The question is at which biaxial strain in the (0001) plane the mean nearest-neighbour distance of Hf2SnTeS5 (P3m1) reaches 2.6249 Å, within 0.0020 Å. I answered it with r2SCAN+D3(BJ) calculations in VASP 6.6.1. Only 0, +1.5, +3 and +4.5 % are available as settings for the runs, so intermediate values can't be checked directly.

First run: 0 %, giving 2.5838 Å. The current value is too low, and stretching a crystal usually moves its atoms apart. That makes +3 % the sensible next step. It gave 2.6104 Å. Drawing a straight line through the last two results puts the target at roughly +4.6 %. The closest available setting, +4.5 %, gives 2.6242 Å. That sits within the tolerance of the target, so no further runs are needed. Total: three runs.

Here is the complete set of runs in the order they were made:

| strain (%) | mean nearest-neighbour distance (Å) |
|---|---|
| 0 | 2.5838 |
| 3 | 2.6104 |
| 4.5 | 2.6242 |